Tuning Rb2BrCl (P4/mmm) to a wanted electronic permittivity by varying the biaxial strain in the (001) plane

The question is at which biaxial strain in the (001) plane the electronic permittivity of Rb2BrCl (P4/mmm) reaches 2.670, within 0.005. I answered it with PBE calculations in VASP 6.6.1. The settings available are -1.5, 0, +1.5 and +3 %. No other values can be run.

At 0 % the result is 2.705. Too high, but a single run doesn't show the trend. A second run at -1.5 % gives 2.741. A straight line through the last two runs reaches the target at about +1.5 %. The nearest available setting is +1.5 %, which gives 2.670. The result is within the tolerance around the target, which ends the search after three runs.

Here is the full list of runs, in the order I ran them:

| strain (%) | electronic relative permittivity |
|---|---|
| 0 | 2.705 |
| -1.5 | 2.741 |
| 1.5 | 2.670 |